A wanted minimum direct gap for Ta2O5 (Cmmm) by adjusting the biaxial strain in the (010) plane

Calculations with PBEsol in SIESTA are used to find the biaxial strain in the (010) plane at which the minimum direct gap of Ta2O5 (Cmmm) equals 2.809 eV within 0.020 eV. The choice is limited to -1.2, 0, +1.2 and +2.4 %, since calculations are possible at these settings and at no others.

Starting at +2.4 %, the result is 2.338 eV. The first run used the setting at one end of the range, and its result was too low. Only settings on one side remain, so the next run used +1.2 %, which gave 2.503 eV. By a straight line through the last two runs, the target lies at about -1.0 %. Taking the nearest setting, -1.2 %, the result is 2.798 eV. Since the result is within the tolerance, the search ends.